Which of 9 crystals that contain germanium has a minimum direct gap of 1.0 eV, within 0.1 eV? The minimum direct gap is calculated with PBE+D3 in CP2K 2026.2, one candidate at a time. The table below lists the mean nearest-neighbour distance of every candidate, taken from earlier calculations.

\begin{tabular}{lrr}
\hline
candidate & structure & mean nearest-neighbour distance (Å) \\
\hline
SiGeAs2Cl2 & C2 & 2.18 \\
Ge2CO2 & I-4m2 & 1.86 \\
GeO2 & Fddd & 1.74 \\
Si3GeO8 & C2 & 1.64 \\
CaCu2GeSe4 & I-4 & 2.48 \\
GeO2 & P4\_12\_12 & 1.77 \\
GeCO4 & P2\_1 & 1.52 \\
GeO2 & P6\_222 & 1.75 \\
GeSn3O8 & P2/m & 2.02 \\
\hline
\end{tabular}

Earlier results for crystals that contain germanium show that those with a larger mean nearest-neighbour distance mostly have a smaller minimum direct gap. This guides the choice of candidates.

1. The search begins with CaCu2GeSe4, which gives 0.2 eV.
2. To bring the value up, GeSn3O8 is chosen for its smaller mean nearest-neighbour distance of 2.02 Å. It yields 1.7 eV.
3. A linear estimate from the last two results points to a mean nearest-neighbour distance near 2.23 Å. The closest remaining candidate is SiGeAs2Cl2, at 2.18 Å, with 1.2 eV.

Based on the results so far and the search rule, the wanted crystal should have a mean nearest-neighbour distance between 2.18 Å and 2.48 Å. None of the untried candidates lies in this range. The closest result was that of SiGeAs2Cl2, at 1.2 eV.